**Target mean nearest-neighbour distance for WSe2 (P6_3/mmc), varying the biaxial strain in the (0001) plane**

Target: a mean nearest-neighbour distance of 2.544 Å for WSe2 (P6_3/mmc), within 0.001 Å, to be reached by adjusting the biaxial strain in the (0001) plane. Runs use r2SCAN+D3(BJ) in VASP 6.6.1. We can run at 0, +0.75, +1.5 and +2.25 %, nothing in between.

Run one is at 0 % and gives 2.530 Å.

Current result too low, and stretching a crystal usually moves its atoms apart, so the search moves to +1.5 %. Result: 2.541 Å.

Following a straight line through the last two runs, about +1.91 % should hit the target. At +2.25 %, the nearest setting available, the result is 2.546 Å.

The target of 2.544 Å is bracketed by +1.5 % and +2.25 %, adjacent settings whose results both fall outside the tolerance. The nearer one is +2.25 % (2.546 Å). By straight-line interpolation the target would be reached at about +1.95 %.